The question is which of 9 crystals that contain gallium has an effective electron mass of 1.158 mₑ, within 0.010 mₑ. The effective electron mass is calculated for one candidate at a time, with PBE+D3 in CP2K.

For each candidate, earlier calculations provide the band gap. The table collects these values.

\begin{tabular}{lr}
\hline
candidate & band gap (eV) \\
\hline
Al6GaN7 (R3m) & 2.832 \\
La2AlGaO6 (R-3) & 4.401 \\
AlGa4InAs6 (C222) & 0.311 \\
AlGa2As2P (I-4m2) & 1.155 \\
Al2GaAs2P (I-4m2) & 1.343 \\
GaIn2P3 (Imm2) & 0.709 \\
MgGa2N2 (R-3m) & 1.494 \\
Ga2AsP (R3m) & 0.775 \\
Al2GaInSb2AsP (Cm) & 0.484 \\
\hline
\end{tabular}

Earlier results for crystals that contain gallium show a pattern. Those with a larger band gap mostly have a larger effective electron mass. This guides our choice among them.

The first candidate is GaIn2P3. Its effective electron mass comes out at 0.059 mₑ.

The value lies below the target. So the next candidate should have a larger band gap. We take La2AlGaO6, whose band gap is 4.401 eV. The result is 1.151 mₑ.

The result lies within the tolerance. So this is the crystal sought.